The task: find, among 9 films that contain oxygen, a crystal whose electron affinity equals 3.063 eV to within 0.060 eV. PBE calculations in Quantum ESPRESSO handle one candidate at a time.

Earlier calculations give the mean nearest-neighbour distance of each candidate, as the following table lists.

| candidate | crystal structure | film | mean nearest-neighbour distance (Å) |
|---|---|---|---|
| TiSiO4(100) | Cmmm | 12.6 Å | 1.79 |
| NbVO5(010) | Cm | 3.7 Å | 1.74 |
| YVO4(001) | I4_1/a | 5.7 Å | 1.81 |
| Si5Se2O8(001) | – | 9 Å, Se at the surface | 1.69 |
| La2SO2(11-20) | P-3m1 | 10.2 Å | 2.46 |
| ZnSiO3(100) | C2/m | 5.9 Å | 1.73 |
| ZrTiO4(001) | P2/c | 7.7 Å | 1.93 |
| Sr2ZrTiO6(100) | I4/m | 8.5 Å | 2.06 |
| LuNbO4(001) | P2/c | 5.2 Å | 1.92 |

We let earlier results guide the choice: for films that contain oxygen, the electron affinity is mostly smaller where the mean nearest-neighbour distance is larger.

The first candidate is TiSiO4(100), and its electron affinity comes out as 6.206 eV.

The value lies above the target, so the next candidate has a larger mean nearest-neighbour distance: La2SO2(11-20) at 2.46 Å, giving 1.714 eV.

Since the value is too low, we choose Sr2ZrTiO6(100), with a smaller mean nearest-neighbour distance of 2.06 Å, and obtain 3.071 eV.

That matches the target 3.063 eV within the tolerance, and the search stops at this crystal after three runs.